We want to know at which biaxial strain in the (001) plane the Fermi velocity of PtRu (P4/mmm) comes to 4.735 ×10⁵ m/s, give or take 0.010 ×10⁵ m/s. The calculations were done with WC in SIESTA 5.4.2. I should say that runs are possible at -1.6, -0.8, 0, +0.8 and +1.6 % and at nothing in between.

Starting at +1.6 %, the result was 4.619 ×10⁵ m/s.

The first run was at one end of the available settings, and its result came out too low. That leaves only the settings on one side, so the next run used +0.8 %, which gives 4.671 ×10⁵ m/s.

Drawing a straight line through the last two results puts the target at roughly −0.18 %. The closest setting I could use was 0 %, and it gave 4.733 ×10⁵ m/s.

That meets the target within the tolerance, so there was no need to go further. In all, the search used three runs.